**Screening films with (100) faces by ionisation energy**

Using HSE03 in VASP, I calculated the ionisation energy for one candidate at a time, to find which of 12 films with (100) faces reaches 5.455 eV within 0.100 eV. The crystal structures had been relaxed beforehand with PBE.

For each candidate, the band gap has been calculated previously and is given in the following table.

```
candidate,crystal structure,film,band gap (eV)
Sc2GeTe4(100),I-4m2,5.9 Å,1.26
SiGeO4(100),Cmmm,12.3 Å,3.99
HfTiO4(100),I-4m2,7.8 Å,4.24
In3Sb2As(100),I-4m2,4.6 Å,1.31
ZrTiO4(100),I-4m2,7.8 Å,4.21
Pb3TeSe2(100),Immm,12.8 Å,1.38
ZrO2(100),P4_2/nmc,5.4 Å,3.85
SiGe2(100),I-4m2,"8.0 Å, H-capped",1.72
CdBiS2Br(100),C2/m,13.2 Å,1.35
Li3AgBrCl3(100),I4mm,10.3 Å,3.94
Ga2SbP(100),Pmn2_1,8.3 Å,1.72
SrSnN2(100),P4/nmm,4.0 Å,1.08
```

The search was guided by a trend seen in earlier results for films with (100) faces, namely that a larger band gap mostly comes with a higher ionisation energy.

1. The first candidate was SiGeO4(100), for which the ionisation energy came out as 9.189 eV.
2. To bring the value down, the next crystal needed a smaller band gap. I took SrSnN2(100), with 1.08 eV, and the result was 3.913 eV.
3. Since this falls short of the target, I turned to a crystal with a larger band gap, namely Ga2SbP(100) (1.72 eV), and obtained 5.391 eV.

This is the crystal I was looking for, so the search ends here.